This section determines the share of Al replaced by Ga for which LiAlO2 (P4_12_12) attains a formation energy of -2.50 eV/atom, to within 0.04 eV/atom, using MACE-MPA-0 calculations in MACE. For this question, the available settings are 0, 25, 50, 75 and 100 %. Runs at any setting in between cannot be made.

The search begins at 100 %, where the result is -2.15 eV/atom. The search began at one of the two extreme settings, and the value obtained there was too high. This leaves only the settings on a single side as options, and 50 % was run next. It gave -2.51 eV/atom. This is close enough to the target to end the search, which took two runs in total. If the results are interpolated, the setting for exactly -2.50 eV/atom comes out at roughly 51.4 %.